This exercise finds the biaxial strain in the (001) plane giving ZrTiN2 (P4/mmm) an in-plane stress of 5.65 GPa, within 1.00 GPa. All runs are PBE calculations in Quantum ESPRESSO 7.5. The calculations can be set up for the following settings and no others: -2.4, -1.2, +1.2 and +2.4 %.

We start at +2.4 % and obtain 11.92 GPa.

So far the result is too high. We know that more stretching needs more tensile stress. This points to -1.2 % as the next setting, which gives -7.38 GPa.

From the last two runs, a linear estimate gives roughly +1.2 %. The nearest setting is +1.2 %, with a result of 6.24 GPa.

The deviation from the target of 5.65 GPa is within the tolerance, so no further runs are needed.